The aim was to identify, among 12 indium vacancies, a crystal whose defect formation energy is 6.25 eV to within 0.20 eV, with each candidate calculated in turn by PET-OMat-S in UPET.

From earlier calculations, the outward shift of the neighbours is available for all candidates. These values are listed below.

| candidate | crystal structure | defect | mean outward shift of neighbours (Å) |
|---|---|---|---|
| ZnIn2O4 | spinel | In vacancy, cell of 27 atoms | 0.197 |
| In3Cu8Ag | R3m | In vacancy (next to 1 Ag, 12 Cu and 3 In), cell of 35 atoms | −0.054 |
| Ga2InSb3 | Cm | In vacancy (site 2 of 2), cell of 23 atoms | −0.317 |
| Al2GaInSb4 | P3m1 | In vacancy, cell of 31 atoms | −0.390 |
| InSb | I-4m2 | In vacancy, cell of 31 atoms | −0.014 |
| YSc2InN4 | R-3m | In vacancy, cell of 31 atoms | 0.102 |
| InAlSb2 | R3m | In vacancy, cell of 27 atoms | −0.444 |
| GaInN2 | P3m1 | In vacancy, cell of 35 atoms | 0.084 |
| InAgSe2 | I-42d | In vacancy, cell of 31 atoms | −0.123 |
| In4SbAsP2 | Amm2 | In vacancy (next to 2 As and 2 P), cell of 31 atoms | −0.215 |
| AlInCu2Se4 | P-3m1 | In vacancy, cell of 31 atoms | 0.019 |
| InAlN2 | P3m1 | In vacancy (site 1 of 3), cell of 35 atoms | 0.096 |

Among indium vacancies, a larger outward shift of the neighbours has mostly gone with a higher defect formation energy in earlier results, and the choice of candidates is guided by this.

For the first candidate, the In vacancy in Ga2InSb3, the calculation gives 1.90 eV. Being too low, this led us to a candidate with a larger outward shift of the neighbours, namely the In vacancy in YSc2InN4 (0.102 Å), for which the calculation gives 4.52 eV. With the result below the target, we turned to the In vacancy in ZnIn2O4, whose outward shift of the neighbours of 0.197 Å is larger, and found 7.66 eV. The search therefore concludes without finding a suitable crystal. According to the guiding rule and the values obtained so far, the outward shift of the neighbours of the wanted crystal should lie between 0.102 Å and 0.197 Å, but every untried candidate lies outside this window. The nearest value, 7.66 eV, was found for the In vacancy in ZnIn2O4.